Which of 12 films with (010) faces reaches an electron affinity of 4.3 eV, within 0.1 eV? HSE06@PBE calculations in GPAW test one candidate at a time. Structures come from an earlier relaxation with LDA.

Earlier calculations already provide the band gaps of the candidates, shown here:

| candidate | crystal structure | film | band gap (eV) |
|---|---|---|---|
| SiGeN2O(010) | Cc | 11.2 Å | 3.89 |
| ZnHg2Te2Se(010) | – | 13 Å, Se at the surface | 1.13 |
| K2PtS2(010) | Immm | 13.7 Å | 1.71 |
| Ge2SiN4(010) | P2_1/m | 7.5 Å | 2.22 |
| HfSnS3(010) | Pnma | 5.5 Å | 2.46 |
| Al2Ga3P5(010) | Cm | 3.8 Å | 2.78 |
| Ta2O5(010) | Cmmm | 12.9 Å | 2.82 |
| AlIn3As4(010) | Cm | 4.2 Å | 2.19 |
| ZrO2(010) | P2_1/c | 10.4 Å | 3.41 |
| SiGeSnN4(010) | P2_1/m | 4.7 Å | 1.06 |
| GaAlAs2(010) | Cm | 11.9 Å | 1.97 |
| Os2P2NCl(010) | Pc | 5.6 Å | 0.70 |

The choice is guided by earlier results for films with (010) faces: a larger band gap has mostly come with a smaller electron affinity. K2PtS2(010) comes first. Its electron affinity is 3.1 eV. Since the result falls short of the target, the next candidate is chosen with a smaller band gap. This is SiGeSnN4(010), with a band gap of 1.06 eV, and its calculation yields 5.5 eV. A straight line through the last two results puts the target at a band gap of about 1.39 eV. Of those left, ZnHg2Te2Se(010) comes nearest (1.13 eV) and gives 4.2 eV. This crystal is the one the search was looking for.